Searching crystals that contain tin for a desired minimum direct gap

Using rVV10 in VASP, we went through 15 crystals that contain tin one candidate at a time, looking for one with a minimum direct gap of 1.329 eV, within 0.070 eV. The following table collects the formation energy for each candidate, as obtained in earlier calculations.

```
candidate,formation energy (eV/atom)
GeSn3O4 (Cm),-1.304
SnPbO2 (Cmc2_1),-1.314
Sn2Pb6Te3Se5 (Pm),-0.475
ZnGeSn2O4 (P4/nmm),-1.326
CdSnO2 (P4/nmm),-1.166
Ge2SnPbSe4 (Pm),-0.361
Ge7SnTe8 (Cm),-0.126
SnPbTeSe (R3m),-0.435
Sn3Se2S4 (P-3m1),-0.410
SnO (Pmn2_1),-1.388
GeSnSb4S8 (C2/m),-0.392
MgZnSn2O4 (P4/nmm),-1.664
SnS (Pnma),-0.613
MgGeSn2O4 (Pm),-1.653
BaSnO2 (Cmc2_1),-2.094
```

In earlier results for crystals that contain tin, candidates with a higher formation energy mostly had a smaller minimum direct gap, so we let the formation energy steer the search. Calculating SnS first, we find a minimum direct gap of 1.052 eV. This is too low, so we turn to a crystal with a lower formation energy: CdSnO2, whose formation energy is −1.166 eV/atom. It gives 1.371 eV. This meets the target of 1.329 eV within the tolerance, so the search ends with this crystal.